# A target electronic permittivity among crystals of space group Cmmm

This search covers 10 crystals of space group Cmmm. The target is an electronic permittivity of 3.7, within 0.1. PBEsol calculations in VASP are run for one candidate at a time. For each candidate, the minimum direct gap is already available from earlier calculations. These values are collected in the following table.

\begin{tabular}{lr}
\hline
candidate & minimum direct gap (eV) \\
\hline
Mg3PbSe2S2 & 2.036 \\
SiGe3O8 & 2.227 \\
TaAlO4 & 1.810 \\
HfTiO4 & 2.213 \\
SrMgC4 & 2.541 \\
ZrSnO4 & 2.120 \\
Mg7ZnO8 & 3.817 \\
HfSiSn2O8 & 2.172 \\
InAlN2 & 1.835 \\
Si2GeSnO8 & 2.485 \\
\hline
\end{tabular}

Within crystals of space group Cmmm, the minimum direct gaps and electronic permittivities from earlier results mostly move in opposite directions. A larger minimum direct gap thus points to a lower electronic permittivity. This guides which candidate is tried next.

The calculation for HfTiO4 comes first. It yields 6.2. The value is above the target. The next candidate needs a larger minimum direct gap. SrMgC4 has 2.541 eV and gives 3.7. This crystal fulfils the target of 3.7. The search is complete.